Using PBE in the unnamed code, we look for the shear strain ε_xy that gives SrTiO3 (cubic perovskite) an energy above the undeformed crystal of 6.5 meV/atom, within 0.3 meV/atom. Calculations are available only at the following settings: +0.33, +0.67, +1, +1.33, +1.67 and +2 %.

At +1.67 %, the starting point, the result is 4.7 meV/atom.

The value so far is too low. Since the energy rises as the crystal is deformed further, the next setting lies on the side that corrects this, and it is +2 %. It gives 6.7 meV/atom. The result meets the target of 6.5 meV/atom within the tolerance, which ends the search after two runs.